Among 8 films with (11-20) faces that contain oxygen, an electron affinity of 3.628 eV, within 0.100 eV, is sought. Each candidate is calculated in turn with r2SCAN in the unnamed code. The band gap of each candidate, known from earlier calculations, is listed below.

| candidate | crystal structure | film | band gap (eV) |
|---|---|---|---|
| KBrO3(11-20) | – | 12 Å, O at the surface | 4.572 |
| CoAgO2(11-20) | R-3m | 8.5 Å | 0.600 |
| AlInO3(11-20) | R3c | 5.2 Å | 2.176 |
| MgHfIn2O6(11-20) | P-3m1 | 3.5 Å | 2.570 |
| RbBrO3(11-20) | R3m | 9.2 Å | 4.712 |
| Y2ZnNiO6(11-20) | R-3 | 5.4 Å | 0.678 |
| ZnCdO2(11-20) | P3m1 | 6.7 Å | 1.214 |
| LiNbO3(11-20) | R3c | 10.3 Å | 3.615 |

Within films with (11-20) faces that contain oxygen, earlier results show band gap and electron affinity mostly moving in opposite directions, a larger band gap with a smaller electron affinity. This guides the search. RbBrO3(11-20) is calculated first and gives 2.219 eV. The value lies below the target, so AlInO3(11-20) is chosen for its smaller band gap, 2.176 eV. It yields 4.441 eV. This is too high, so the next candidate has a larger band gap: LiNbO3(11-20), with 3.615 eV. It gives 3.651 eV. The result is within the tolerance. This crystal is the one sought, found after three runs.